### Matching a target elastic constant C11 among crystals that contain hafnium

The question is which of 9 crystals that contain hafnium has an elastic constant C11 of 123 GPa, within 9 GPa. To answer it, the elastic constant C11 is calculated with SevenNet-l3i5+D3(BJ) in SevenNet, one candidate after the other. Earlier calculations give the mean nearest-neighbour distance for every candidate, as shown in the table.

| candidate | structure | mean nearest-neighbour distance (Å) |
|---|---|---|
| Hf2SiGeO8 | I-4m2 | 1.76 |
| HfSiC2 | R3m | 1.97 |
| MgHf2CdO6 | R3 | 2.07 |
| BaNaHfNbO6 | F-43m | 2.20 |
| HfGe5N8 | I-4 | 1.86 |
| Zr3HfS8 | R-3m | 2.55 |
| HfSnSe3S | P3m1 | 2.65 |
| HfSeS | P3m1 | 2.58 |
| Hf3N4 | Fd-3m | 2.11 |

Within crystals that contain hafnium, those with a larger mean nearest-neighbour distance have mostly shown a lower elastic constant C11 in earlier results, and this guides the search. First in line is BaNaHfNbO6, with a calculated value of 353 GPa. To bring the value down, the search moves to a larger mean nearest-neighbour distance. With 2.65 Å, HfSnSe3S is chosen, and it gives 104 GPa. A linear estimate based on the last two results points to a mean nearest-neighbour distance of about 2.62 Å, and HfSeS, the nearest remaining candidate at 2.58 Å, yields 118 GPa. That matches the target of 123 GPa, so this is the crystal that was sought.